### Which of the crystals of space group R-3m has the band gap we want

You wanted to know which of the 10 crystals of space group R-3m has a band gap of 0.58 eV, within 0.05 eV. Since the band gap has to be calculated for one candidate at a time, I ran them one after another with SCAN in VASP.

The mean atomic mass was known beforehand for all candidates, and I have listed it in the table below.

```
candidate  mean atomic mass (u)
Ge2TeSe                    88.0
ScAlN2                     25.0
Pb8TeSeS6                 128.5
SiGe                       50.4
ScInTe2                   103.7
TaPd                      143.7
K4ZnP2                     40.5
ZrMoSi2                    60.8
PtRh                      149.0
Sc3GaN4                    32.6
```

Earlier results for crystals of space group R-3m show that those with a higher mean atomic mass mostly have a smaller band gap, and I used this to guide the choice.

For K4ZnP2, the first one I calculated, the result was 1.33 eV.

Being too high, the result pointed to a crystal with a higher mean atomic mass. That was ScInTe2, at 103.7 u, with a result of 0.00 eV.

A straight line through the last two results puts the target at a mean atomic mass of about 76.1 u. Of the crystals left, Ge2TeSe comes nearest, at 88.0 u, and it gave 0.25 eV.

On a straight line through the previous two points the target falls at a mean atomic mass of about 67.3 u. Taking the nearest candidate left, ZrMoSi2 (60.8 u), gave 0.00 eV.

ZrMoSi2 did not behave as the rule of thumb suggested and moved the result away from the target. Evidently the mean atomic mass is not the whole story, and I kept going. To bring the value up, the next candidate needed a lower mean atomic mass, so I took SiGe (50.4 u), which gave 0.58 eV.

That matches 0.58 eV, so this crystal is the one the search was after.